Which of these 8 crystals of space group R3 has a degree of spin polarisation near the Fermi level of 48.2 %, to within 2.0 %? To find out, we calculate the degree of spin polarisation near the Fermi level for one candidate at a time, using PBEsol in SIESTA. The following table gives one value per candidate: its mean nearest-neighbour distance, as found in earlier calculations.

| candidate | mean nearest-neighbour distance (Å) |
|---|---|
| GaCo4Ge3 | 2.361 |
| InCo4Ge3 | 2.390 |
| AlCo4Ge3 | 2.360 |
| ScAl2RuO6 | 1.909 |
| Fe2RuBiO6 | 1.984 |
| LaFe2SbO6 | 1.993 |
| Al2RuBiO6 | 1.945 |
| ZnCo4Ge3 | 2.353 |

Among crystals of space group R3, a larger mean nearest-neighbour distance mostly goes together with a lower degree of spin polarisation near the Fermi level, as earlier results show. This gives us a useful hint for choosing the next candidate.

We begin the search with Fe2RuBiO6. The result is 87.6 %.

To bring the value down, a crystal with a larger mean nearest-neighbour distance is needed. ZnCo4Ge3, with a mean nearest-neighbour distance of 2.353 Å, gives 47.5 %.

This matches the target of 48.2 %, so this crystal is the one we were looking for. The search took two runs.